## Films with (101) faces: looking for a given ionisation energy

The task is to find which of 14 films with (101) faces has an ionisation energy of 8.231 eV, within 0.200 eV. We calculate the ionisation energy for one candidate at a time with HSE06 in the unnamed plane-wave code.

From earlier calculations we already know the band gap of every candidate. The values are collected here:

```
candidate       crystal structure    film  band gap (eV)
SrAlGaSe4(101)             P4/nbm   7.2 Å          2.919
SiO2(101)                P4_12_12   8.2 Å          7.120
HfGeO4(101)                I4_1/a   8.8 Å          5.012
CaMoO4(101)                I4_1/a   4.7 Å          6.076
BiVO4(101)                 I4_1/a   4.7 Å          4.604
TiO2(101)                I4_1/amd   3.5 Å          4.834
Sr3Al2O6(101)              I4/mmm  11.0 Å          3.668
CaWO4(101)                 I4_1/a   9.5 Å          6.046
SrAlGaS4(101)              P4/nbm   9.2 Å          3.576
SrB2C2(101)                I4/mcm   8.9 Å          1.091
LaZnPO(101)                P4/nmm  10.9 Å          1.841
ScVO4(101)                 I4_1/a   4.4 Å          4.901
GeO2(101)                P4_12_12  12.3 Å          5.112
HfO2(101)                P4_2/nmc   8.8 Å          5.959
```

Among films with (101) faces, a larger band gap mostly goes with a higher ionisation energy, according to earlier results. That helps us decide which candidate to try.

Our first candidate, LaZnPO(101), gives an ionisation energy of 3.110 eV. The value is below the target, so we go to a larger band gap. CaMoO4(101), with 6.076 eV, gives 8.268 eV. With this result, the crystal we were after has been found.